Matching a specified static permittivity among crystals that contain boron

Among 11 crystals that contain boron, a crystal with a static permittivity of 9.21 (tolerance 0.30) is sought. Each candidate is calculated separately with r2SCAN in the unnamed code.

Values of minimum direct gap for all candidates are available from earlier calculations and are given in the table.

| candidate | structure | minimum direct gap (eV) |
|---|---|---|
| CsBe2BO3F2 | R32 | 6.7 |
| CuBS2 | I-42d | 2.0 |
| LiGeBO4 | I-4 | 5.8 |
| TaBO4 | I4_1/amd | 4.1 |
| BPO4 | I-4 | 8.5 |
| RbBF4 | Cmcm | 8.5 |
| LiBS2 | I-42d | 2.8 |
| AlGaBN3 | P3m1 | 3.8 |
| SiBPN4 | R3 | 5.2 |
| BN | wurtzite | 9.0 |
| BAs | zinc blende | 3.4 |

In earlier results for crystals that contain boron, crystals with a larger minimum direct gap mostly had a lower static permittivity, and this is used to direct the search.

1. For SiBPN4, the first crystal calculated, the static permittivity comes out as 6.39.
2. Since the value falls short of the target, the search moves to a smaller minimum direct gap. LiBS2, at 2.8 eV, gives 7.51.
3. To raise the result, CuBS2 is chosen, whose minimum direct gap is smaller (2.0 eV). Its value is 9.06.

The result agrees with the target of 9.21 within the tolerance. This crystal is therefore the one sought, found after three runs.